We look for the thickness of a film with (110) faces that brings the electron affinity of ZnO (zinc blende) to 4.68 eV, allowing a deviation of 0.01 eV. The runs are PBEsol calculations carried out in GPAW. Here the available settings are 6.4, 8, 9.7 and 11.3 Å, and results exist for no others.

We begin at 8 Å and obtain 4.78 eV. The value is above the target, but one run alone does not show the direction, so we try 11.3 Å next and obtain 4.97 eV.

The value moved away from the target. A run on the other side, at 6.4 Å, gives 4.69 eV. That is close enough to the target, and the search is complete after three runs.